# Finding the biaxial strain in the (0001) plane that gives W2MoS6 (P3m1) a wanted band gap

The task in this entry is to find the biaxial strain in the (0001) plane at which the band gap of W2MoS6 (P3m1) comes to 0.28 eV, with a tolerance of 0.04 eV. I use r2SCAN+D3(BJ) in the unnamed code. The available settings are limited to -3, -1.5, 0, +1.5 and +3 %. No other settings can be run.

The run at 0 % comes first and gives 0.90 eV.

This lies too high, but from one point I cannot tell which way the setting should move. A second run at +3 % gives 0.30 eV.

This meets the target of 0.28 eV within the tolerance, so no further run is needed.